The problem is to find the biaxial strain in the (001) plane at which the strain normal to the plane of MgZn2CdO4 (Amm2) reaches 1.115 %, within 0.300 %. Calculations with MACE-MPA-0+D3(BJ) in MACE 0.3.16 are used to answer it. Runs may be carried out at -2.4, -1.2, +1.2 and +2.4 %, and at no other settings.

The first run, at +2.4 %, gives −2.483 %.

We know from physics that a crystal that is stretched in a plane usually gets thinner across it. With the present value too low, the appropriate next setting is −1.2 %, and the calculation there gives 1.274 %.

The result therefore meets the target within the tolerance. In total, two runs were needed.